### The biaxial strain in the (0001) plane needed for a given volume per atom of NbSbS4 (P-6m2)

For NbSbS4 (P-6m2), the question is which biaxial strain in the (0001) plane gives a volume per atom of 19.723 Å³, with a tolerance of 0.040 Å³. The runs use LDA in GPAW. Calculations are available only at -1, 0, +1 and +2 %.

A first run at 0 % yields 19.435 Å³. So far the value is too low. It is known that stretching a crystal usually gives it more volume, and this points to +1 % as the next setting. The calculation there gives 19.645 Å³. The direction was right, but the step was too short. A run at +2 %, further along, gives 19.843 Å³. No available setting meets the target of 19.723 Å³. Its value lies between the results for the neighbouring settings +1 % and +2 %, but both miss the tolerance. The nearest is +1 %, at 19.645 Å³, and a linear interpolation places the target at about +1.4 %.